The aim was to find which of 12 silver-doped crystals had a substitution energy of 0.52 eV, within 0.10 eV. The substitution energy was calculated with PBE in VASP, one candidate at a time.

The distance to the site's neighbours of each candidate was known from earlier calculations and is listed in the table below.

| candidate | crystal structure | defect | mean distance to neighbours (Å) |
|---|---|---|---|
| NiRuSi4 | P4/mmm | Ag-doped, cell of 24 atoms | 2.5869 |
| GaCuTe2 | R-3m | Ag-doped, cell of 28 atoms | 2.9021 |
| MgVAs2 | P6_3/mmc | Ag-doped, cell of 32 atoms | 2.7985 |
| ZnGeN2 | R3m | Ag-doped, cell of 28 atoms | 2.1906 |
| SnPb2S3 | P2_1/m | Ag-doped, cell of 24 atoms | 2.8935 |
| AlRu | CsCl type | Ag-doped, cell of 32 atoms | 2.6986 |
| Al | fcc | Ag-doped, cell of 36 atoms | 2.8721 |
| Ni3Pt | Cu3Au type | Ag-doped, cell of 32 atoms | 2.6120 |
| LiBC | P6_3/mmc | Ag-doped, cell of 54 atoms | 2.4763 |
| Pt | fcc | Ag-doped, cell of 27 atoms | 2.8094 |
| Au | fcc | Ag-doped, cell of 27 atoms | 2.9309 |
| YNi2Si2 | I4/mmm | Ag-doped, cell of 25 atoms | 2.4723 |

In earlier results for silver-doped crystals, those with a larger distance to the site's neighbours had mostly shown a lower substitution energy. The candidates were selected on this basis.

The first candidate, Ag-doped LiBC, gave a substitution energy of 2.98 eV.

The value lay above the target. Ag-doped Au, with a larger distance to the site's neighbours of 2.9309 Å, was calculated next and gave -0.19 eV.

A straight line through the last two results put the target at a distance to the site's neighbours of about 2.8291 Å. Of the remaining candidates, Ag-doped Pt (2.8094 Å) came nearest and gave 0.12 eV.

A linear estimate through the last two results suggested a distance to the site's neighbours near 2.6526 Å. The nearest remaining candidate, Ag-doped Ni3Pt at 2.6120 Å, yielded 1.08 eV.

The linear estimate from the last two results pointed to a distance to the site's neighbours of about 2.7271 Å, and Ag-doped AlRu, whose distance to the site's neighbours was 2.6986 Å, came closest of the remaining crystals. It gave 0.55 eV.

This crystal met the tolerance, and the search stopped after five runs.